The aim is to find the strain along [001] under uniaxial stress at which ZrHfO4 (P-4m2) has a band gap of 4.31 eV, to within 0.01 eV. Each trial setting is calculated with PBEsol using CP2K. Runs are available at 0, +1, +2 and +3 % and at no other settings.

The search opens with a run at +2 %, which gives 4.39 eV.

The result is too high, but a single run says nothing about which way to go. A second run at +3 % gives 4.41 eV.

The result went in the wrong direction, so we turn around to +1 %, which gives 4.36 eV.

The result moved the right way but is still short of the target, so we go on to 0 %, which gives 4.31 eV.

With this result inside the tolerance, we stop after four runs.

The following table gathers the runs described above, kept in the order in which they were done.

| strain (%) | band gap (eV) |
|---|---|
| 2 | 4.39 |
| 3 | 4.41 |
| 1 | 4.36 |
| 0 | 4.31 |